We look for the strain along [001] under uniaxial stress at which BaSrTi2O6 (Pmm2) has a minimum direct gap of 2.610 eV, within 0.010 eV, using r2SCAN calculations in VASP. Calculations are available only at the following settings: 0, +0.8, +1.6 and +2.4 %.

The search begins at 0 %, with a result of 2.532 eV.

Starting at an extreme setting gave a value below the target. The remaining candidates therefore all lie on one side, and +0.8 % is tried next. The result is 2.607 eV. With this value inside the tolerance, no further runs are needed.